### The maximum instantaneous d-shell moment of crystals of three elements and the selection of a candidate

The search covered 12 crystals of three elements, and the aim was a maximum instantaneous d-shell moment of 1.2 μB, within 0.1 μB. The maximum instantaneous d-shell moment was obtained for each candidate in turn with PBEsol+DMFT in w2dynamics 1.1.5 on the bands of Quantum ESPRESSO 7.5. Before these calculations, the structures had been relaxed with a different method, r2SCAN. The calculations assume a paramagnet at 600 K. The table below lists the maximum lasting d-shell moment of the candidates, taken from earlier calculations.

<table>
<tr><th>candidate</th><th>structure</th><th>max. lasting moment of a d shell (μB)</th></tr>
<tr><td>Zr2Nb4C3</td><td>P-3m1</td><td>0.10</td></tr>
<tr><td>Co2Si3Ge</td><td>Pn-3m</td><td>0.01</td></tr>
<tr><td>CaCo2Ge2</td><td>I4/mmm</td><td>0.11</td></tr>
<tr><td>Mn2SiGe</td><td>P2_1</td><td>1.17</td></tr>
<tr><td>CaNiO2</td><td>P4/mmm</td><td>1.76</td></tr>
<tr><td>InNiAu2</td><td>I-4m2</td><td>0.15</td></tr>
<tr><td>Al4RuOs</td><td>Pmc2_1</td><td>0.10</td></tr>
<tr><td>Ta2PdO6</td><td>P-42_1m</td><td>1.65</td></tr>
<tr><td>BaVO3</td><td>cubic perovskite</td><td>0.47</td></tr>
<tr><td>NiIrSi4</td><td>P4/mmm</td><td>0.00</td></tr>
<tr><td>AlGaRh2</td><td>R-3m</td><td>0.06</td></tr>
<tr><td>VNi4Mo</td><td>Pmmn</td><td>0.17</td></tr>
</table>

Earlier results for crystals of three elements had shown that those with a larger maximum lasting d-shell moment mostly had a larger maximum instantaneous d-shell moment, and this guided the choice. The first candidate was Ta2PdO6, whose maximum instantaneous d-shell moment came out at 1.8 μB. As the value was above the target, BaVO3 was calculated next, having a smaller maximum lasting d-shell moment, 0.47 μB. It gave 1.6 μB. Since the result was too high, the search moved to NiIrSi4, a crystal with a smaller maximum lasting d-shell moment of 0.00 μB. Its value was 1.0 μB. Since the result was too low, the search moved to VNi4Mo, a crystal with a larger maximum lasting d-shell moment of 0.17 μB. Its value was 1.9 μB. A straight line through the last two results put the target at a maximum lasting d-shell moment of about 0.04 μB. Of the candidates left, AlGaRh2 came nearest, at 0.06 μB, and it gave 1.2 μB. It was thus the crystal that had been looked for, with a result matching the target of 1.2 μB.